The task is to find, among 11 crystals that contain germanium, a crystal with an effective hole mass of 0.390 mₑ, within 0.090 mₑ. The effective hole mass is computed for one candidate after another, using PBE in CP2K. The geometries used here come from an earlier relaxation with PBEsol.

We already know the band gap for every candidate from earlier calculations. They are collected in the following table.

<table>
<tr><th>candidate</th><th>structure</th><th>band gap (eV)</th></tr>
<tr><td>HfSiGe4Sn2O16</td><td>P1</td><td>3.06</td></tr>
<tr><td>Si6GeC7</td><td>R3m</td><td>1.77</td></tr>
<tr><td>HfGe2SnO6</td><td>P4/mmm</td><td>1.46</td></tr>
<tr><td>Si2GeSnO8</td><td>P3m1</td><td>2.44</td></tr>
<tr><td>HfSiGe4N8</td><td>C2/m</td><td>1.02</td></tr>
<tr><td>Si8Ge3Sn</td><td>P1</td><td>0.47</td></tr>
<tr><td>Hf2SiGeO8</td><td>Pmmm</td><td>1.57</td></tr>
<tr><td>TiSiGeSnO8</td><td>Imm2</td><td>1.80</td></tr>
<tr><td>WGe2O5</td><td>C2/m</td><td>2.72</td></tr>
<tr><td>Zr3GeO8</td><td>P-4m2</td><td>1.07</td></tr>
<tr><td>HfGe3O8</td><td>Immm</td><td>1.64</td></tr>
</table>

Among crystals that contain germanium, a larger band gap mostly goes with a larger effective hole mass. This is known from earlier results. It helps us choose the next candidate. The first candidate is Si2GeSnO8. Its effective hole mass comes out as 1.998 mₑ. We are above the target. We therefore move to a smaller band gap. The candidate HfGe2SnO6 has 1.46 eV and gives 1.629 mₑ. That value is too high. A smaller band gap should help, so we try Si8Ge3Sn (0.47 eV). The result is 0.169 mₑ. This is too low. So we choose a crystal with a larger band gap: HfSiGe4N8, with 1.02 eV. It gives 0.450 mₑ. The tolerance is met. We have found the crystal after four runs.